At which biaxial strain in the (001) plane does TaNb2CN2 (Imm2) have a density of 10.410 g/cm³, to within 0.030 g/cm³? Calculations with r2SCAN in VASP are used to answer this. The available settings are -3, -1.5, 0, +1.5 and +3 %, and runs at settings in between are not possible.

The search begins at 0 %, which gives 10.249 g/cm³. The value so far is too low. Because stretching a crystal usually lowers its density, the next run uses -3 %, which gives 10.596 g/cm³. Using a straight line through the two latest results gives about -1.4 %, and the run at -1.5 %, the nearest setting, gives 10.418 g/cm³. That is close enough to 10.410 g/cm³, and the search stops after three runs.